Selecting among crystals that contain oxygen by density

Which of 12 crystals that contain oxygen has a density of 8.233 g/cm³, within 0.200 g/cm³? The density is determined for one candidate at a time with VASP using r2SCAN. For all candidates the mean atomic mass is available in advance, as the following table shows.

| candidate | mean atomic mass (u) |
|---|---|
| Mg3Sc2Al3InO12 (Cm) | 26 |
| KSn4P3O12 (R3c) | 40 |
| BaSr2Si6N2O12 (P-3) | 30 |
| SrHfO3 (P6_3/mmc) | 63 |
| GaBiO3 (Cm) | 65 |
| Ta2CuO6 (P4_2/mnm) | 58 |
| AgAsO3 (R3m) | 46 |
| LaTiSeO2 (P4/mmm) | 60 |
| Hf2NbVO8 (Cmm2) | 52 |
| YGaO3 (P6_3/mmc) | 41 |
| GaInO3 (C2/m) | 47 |
| BaNaHfBiO6 (P4/nmm) | 64 |

Among crystals that contain oxygen, earlier results indicate that a higher mean atomic mass mostly goes together with a higher density, which served as a guide in selecting the next candidate.

Hf2NbVO8 is taken as the first candidate and yields 7.401 g/cm³.

Too low a result leads next to Ta2CuO6, whose mean atomic mass of 58 u is higher, and the calculation gives 8.410 g/cm³.

This value matches the target of 8.233 g/cm³ within the tolerance, so this crystal is the one sought.